### Search among crystals that contain arsenic for a crystal with a specified density of states near the Fermi level

From 12 crystals that contain arsenic, a crystal with a density of states near the Fermi level of 0.59 states/eV per atom, within 0.02 states/eV per atom, was sought. Each candidate was calculated individually with LDA in Elk 10.4.9. The geometries used here were taken from earlier relaxations with r2SCAN. The table below lists the mean atomic mass, known in advance for each candidate.

```
candidate           mean atomic mass (u)
AsTe2 (CdI2 type)                  110.0
Li5TiAs2N (P4/mmm)                  27.4
GaBSbAs (Pmm2)                      69.3
RuPbAsP (P3m1)                     103.5
Nb4AsP3 (C2)                        67.4
TaAs (P-62m)                       127.9
TaNbAs2 (R-3m)                     105.9
WAs (I4_1md)                       129.4
Li5HfAs2N (P4/mmm)                  41.9
GaInAs2 (R-3m)                      83.6
InAs (NiAs type)                    94.9
In2BiAs (P-4m2)                    128.4
```

Earlier results for crystals that contain arsenic showed that those with a higher mean atomic mass mostly had a higher density of states near the Fermi level. This guided the choice of candidates.

1. A first calculation for TaNbAs2 yielded a density of states near the Fermi level of 0.88 states/eV per atom.
2. Since the value exceeded the target, the next candidate had a lower mean atomic mass. This was GaBSbAs (69.3 u), which gave 0.05 states/eV per atom.
3. According to a linear estimate, the target corresponded to a mean atomic mass of about 93.1 u. The next candidate was InAs (94.9 u), which gave 0.41 states/eV per atom.
4. The result was too low, so a crystal with a higher mean atomic mass was chosen next: RuPbAsP, with a mean atomic mass of 103.5 u. It gave 0.59 states/eV per atom.

This crystal met the requirement, and the search ended after four runs.